## Identification of a crystal with a prescribed work function among films that contain silicon

The task is to identify which of 12 films that contain silicon has a work function of 4.466 eV within 0.040 eV. Candidates are calculated one after another with PBEsol, using GPAW 26.7.0. The following table lists the mean nearest-neighbour distance of the candidates as determined in earlier calculations.

| candidate | crystal structure | film | mean nearest-neighbour distance (Å) |
|---|---|---|---|
| Hf2W5Si5Ge3(001) | – | 12 Å, Hf at the surface | 2.57 |
| VW2Si6(001) | Immm | 9.5 Å | 2.54 |
| TaSiAs(0001) | – | 9 Å, As at the surface | 2.59 |
| Co2NiSiGe(11-20) | P3m1 | 7.6 Å | 2.31 |
| Re2Si(110) | I4/mmm | 10.3 Å | 2.51 |
| NiSi(100) | Pmmn | 5.9 Å | 2.30 |
| TiNbSi4(010) | Amm2 | 3.5 Å | 2.47 |
| CoPtSiGe(100) | Pmn2_1 | 3.5 Å | 2.31 |
| TiSi2(001) | – | 7 Å, Si at the surface | 2.46 |
| TiSi(100) | Cmmm | 9.1 Å | 2.62 |
| ZrBeSi(11-20) | P6_3/mmc | 3.7 Å | 2.35 |
| CaYAl4Si4(11-20) | – | 8 Å, Y at the surface | 2.58 |

Candidates were chosen with reference to earlier results for films that contain silicon, which show that a larger mean nearest-neighbour distance mostly goes with a smaller work function.

For NiSi(100), the first candidate, the work function is calculated to be 4.971 eV.

With the result above the target, TiSi2(001) is selected next for its larger mean nearest-neighbour distance of 2.46 Å. This yields 4.486 eV.

This crystal is thus the one sought, and no further candidates were calculated. In total, two runs were made.